**The strain along [100] under uniaxial stress at which Co3NiSi8 (Pmmm) reaches a target volume per atom**

We determine the strain along [100] under uniaxial stress for which the volume per atom of Co3NiSi8 (Pmmm) equals 13.06 Å³ within 0.01 Å³, and we do so by running PBE calculations in VASP. Our runs are limited to the settings 0, +1.5, +3 and +4.5 %.

The first run, at 0 %, gives 12.89 Å³. The current value is too low, and stretching a crystal usually gives it more volume. The next setting is therefore +3 %. It returns 13.06 Å³. This lies within the tolerance of the target, so the search ends after two runs.